Ga3InSb4 (R3m): mean nearest-neighbour distance against pressure

We seek the pressure at which Ga3InSb4 (R3m) has a mean nearest-neighbour distance of 2.626 Å, to within 0.006 Å. The mean nearest-neighbour distance is calculated with PBE+D3(BJ) using VASP 6.6.1. Consider only 0, 2, 4 and 8 GPa, since runs at any other setting are not possible here.

The first run, at 0 GPa, gives 2.674 Å. The current result is too high. It is known that pressure usually brings the atoms closer together. The search therefore moves to 4 GPa, which gives 2.613 Å.

The results at 0 GPa and 4 GPa bracket the target. A run at 2 GPa follows and gives 2.641 Å. No available setting meets the tolerance. The target 2.626 Å falls between the results for 2 GPa and 4 GPa, which are adjacent settings. The closest result is 2.613 Å, at 4 GPa. A straight line between the two results gives about 3.1 GPa for the target.